This search looks for the biaxial strain in the (001) plane that gives SiGe2SnO8 (Pmmm) an in-plane stress of -5.0 GPa. The tolerance is 0.9 GPa. Each run uses MACE-MPA-0 in MACE. Only -1.5, -0.75, +0.75 and +1.5 % can be used. Other settings are not available for runs.

First run: at -1.5 %, the value is -10.1 GPa.

So far the result is too low. Since more stretching needs more tensile stress, the search moves to +0.75 %. That run gives 4.5 GPa.

A linear estimate from the last two runs points to about -0.71 %. The closest setting that can be used is -0.75 %. The result there is -4.9 GPa.

This is within the tolerance. The search ends.